# Target in-plane stress for HfNb2Pb3O9 (Cmmm): search over biaxial strain in the (001) plane

Calculations with PBEsol in Quantum ESPRESSO 7.5 are used to determine the biaxial strain in the (001) plane at which the in-plane stress of HfNb2Pb3O9 (Cmmm) equals 1.950 GPa, within 0.400 GPa. Calculations are available only at the following settings: -1, -0.5, +0.5 and +1 %.

Starting at +1 %, the calculation returns 3.666 GPa. It is known that more stretching needs more tensile stress. As the value was too high, the search moved to +0.5 %, and the result was 1.889 GPa. This meets the target within the tolerance. In total, two runs were needed. Interpolation between the runs gives about +0.517 % as the setting for exactly 1.950 GPa.